# Matching a wanted mean nearest-neighbour distance within crystals that contain tantalum

The mean nearest-neighbour distance of 9 crystals that contain tantalum is to be calculated with PET-OMAD-S in UPET, one candidate at a time, until one meets 2.00 Å within 0.01 Å.

The mean atomic mass is already known for every candidate and is listed in the table below.

```
candidate   structure  mean atomic mass (u)
Ta3Nb            P2/m                 158.9
TaWPC            P3m1                 101.9
ZrTaC2            R3m                  74.0
TiTaNbN3         P3m1                  60.6
TaNb3O8          Cmmm                  49.0
TaVCN            P31m                  64.5
Ta3SiC2      P6_3/mmc                  99.2
TaSiC2            R3m                  58.3
TaNbSb2O10         Pm                  48.4
```

Since earlier results for crystals that contain tantalum show a higher mean atomic mass mostly accompanying a larger mean nearest-neighbour distance, the search among them relied on this tendency.

1. We begin with TiTaNbN3, which gives 2.14 Å.
2. The value exceeds the target, so the next candidate has a lower mean atomic mass. This is TaNbSb2O10, with 48.4 u, and it gives 1.92 Å.
3. A straight line through the last two results puts the target at a mean atomic mass of about 52.8 u. Of the remaining candidates, TaNb3O8 comes closest (49.0 u), and it gives 2.00 Å.

This crystal therefore meets the target of 2.00 Å, which completes the search after three runs.